The question for Sc4InN5 (C2/m) is at which strain along [100] under uniaxial stress its volume per atom reaches 11.38 Å³, within 0.01 Å³. We are answering it with PBEsol calculations in VASP. Runs are only possible at -2, -1, 0, +1 and +2 %.

First up is the run at 0 %, which gives 11.47 Å³. Our current value is too high, and stretching a crystal usually gives it more volume. That tells us which side to search, so the next setting was -2 %, giving 11.34 Å³. A linear estimate from the last two runs points to about -1.4 %. The nearest available setting is -1 %, and it gives 11.41 Å³. Settings -2 % and -1 % are neighbours, and the target of 11.38 Å³ lies between their results, but neither result is within the tolerance. The closest is -1 %, with 11.41 Å³. A straight line between the two results reaches 11.38 Å³ at about -1.4 %.